The question here is at which pressure the volume per atom of Ni (fcc) reaches 10.65 Å³, within 0.05 Å³. We answer it with calculations using PBE in the unnamed code. Results can be looked up for the settings -2, 0, 1.8, 4.2, 9 and 60 GPa, but not for any intermediate setting.

The search begins with a run at 0 GPa. The result is 10.91 Å³. Given that the value is too high and that pressure lowers the volume per atom, the appropriate next setting is 1.8 GPa. It yields 10.80 Å³. From a linear estimate based on the last two runs, the target should lie at about 4.3 GPa. Running at 4.2 GPa, the closest available setting, gives 10.67 Å³. Since this is within the tolerance, the search is complete.